# Identification of a crystal with a given minimum direct gap among crystals of four elements

It was to be determined which of 15 crystals of four elements has a minimum direct gap of 3.28 eV within 0.20 eV. Candidates were calculated one after the other using GPAW at the rSCAN level. The crystal structures had been relaxed beforehand with HSE06.

The table below gives the previously known mean atomic mass of each candidate.

| candidate | mean atomic mass (u) |
|---|---|
| Au2SiPbS4 (I222) | 94.7 |
| Li6PIO5 (F-43m) | 21.5 |
| Zr4PdPt3Ge4 (P-43m) | 112.3 |
| Sc2In2P3F3 (C2) | 46.9 |
| YAlIn2N4 (Cmmm) | 50.2 |
| Li6PBrO5 (F-43m) | 17.9 |
| Hf4PdPt3Ge4 (P-43m) | 141.3 |
| AlAgHg2S4 (I-42m) | 83.0 |
| SrAu2SiS4 (I222) | 79.7 |
| ScAlIn2N4 (Cmmm) | 44.7 |
| Ba2ZrSnO6 (P4/mmm) | 58.1 |
| HfZn2SiO6 (R3) | 43.3 |
| SrNbNO2 (P4mm) | 45.3 |
| ZnCu2SiTe4 (I-42m) | 91.4 |
| AlGaIn2N4 (Cmmm) | 47.8 |

In earlier results for crystals of four elements, candidates with a higher mean atomic mass mostly showed a smaller minimum direct gap. The search is directed accordingly.

1. The search was started with Hf4PdPt3Ge4. Its minimum direct gap was found to be 0.98 eV.
2. Since the last result was too low, a candidate with a lower mean atomic mass was taken. For Au2SiPbS4 (94.7 u), 1.83 eV was obtained.
3. The value falls short of the target. Accordingly, Ba2ZrSnO6, whose mean atomic mass is lower at 58.1 u, was calculated next and yielded 3.38 eV.

The target of 3.28 eV is met by Ba2ZrSnO6, with 3.38 eV. The search required three runs.